## Searching among crystals of three elements for a given band gap

We are given 14 crystals of three elements and wish to find one whose band gap lies within 0.030 eV of 3.495 eV. The band gap is computed for a single candidate at a time, with HSE06 in PySCF 2.15.1. The crystal structures had been relaxed beforehand with r2SCAN+D3(BJ). The known mean atomic masses of the candidates are these.

\begin{tabular}{lr}
\hline
candidate & mean atomic mass (u) \\
\hline
InCuI4 (C2/m) & 114.3 \\
SnSeS (P6\_3mc) & 76.6 \\
La2GeCl2 (R-3m) & 84.3 \\
MoTeSe (P-3m1) & 100.8 \\
Sb2Te2Se (R3m) & 115.5 \\
WSeS (P-6m2) & 98.3 \\
La2GeI2 (R-3m) & 120.8 \\
Ga3InTe4 (P3m1) & 104.3 \\
GaIn3Se4 (P3m1) & 91.3 \\
AlPS4 (I222) & 31.0 \\
In2Se2S (P-3m1) & 83.9 \\
BiSbTe3 (R3m) & 142.7 \\
La2GeBr2 (R-3m) & 102.1 \\
Ga3InSe4 (P3m1) & 80.0 \\
\hline
\end{tabular}

For crystals of three elements, earlier results indicate that the band gap is mostly smaller where the mean atomic mass is higher. We let this steer the search.

1. We begin with InCuI4, and its band gap is found to be 0.619 eV.
2. Too low, so a lower mean atomic mass is wanted. We take AlPS4 (31.0 u), which yields 3.494 eV.

This is the crystal we were looking for, so the search ends here.